## Finding the thickness of a film with (110) faces that gives CdTe (zinc blende) a target minimum direct gap

The task is to find the thickness of a film with (110) faces at which CdTe (zinc blende) has a minimum direct gap of 1.270 eV, within 0.010 eV. Calculations with PBE+D3 in GPAW 26.7.0 provide the answer. The crystal structures were relaxed with PBEsol before these calculations. You can run the calculation only at 6.9, 9.2, 11.5 and 13.8 Å.

At 9.2 Å, the first calculation yields 1.483 eV. This lies too high. To learn which way the value moves, a second run at 11.5 Å follows, giving 1.355 eV. Still short of the target, you push on to 13.8 Å. The result is 1.276 eV. This lies within the tolerance, so the search stops.